Sought is the thickness of a hydrogen-capped film with (11-20) faces that brings the minimum direct gap of SiGe (R-3m) to 3.14 eV, to within 0.08 eV, as calculated with GLLB-SC in GPAW. The crystal structures were relaxed beforehand with another method, PBE. Only the following settings are available: 4, 6, 7.9 and 9.9 Å.

Run one is made at 6 Å and gives 2.17 eV. One run cannot tell which way raises the value, so the next is at 9.9 Å. It gives 1.50 eV.

The last step went the wrong way, so the next run is at 4 Å, on the other side. It gives 3.09 eV. Here the result meets the target of 3.14 eV within the tolerance, and the search is finished.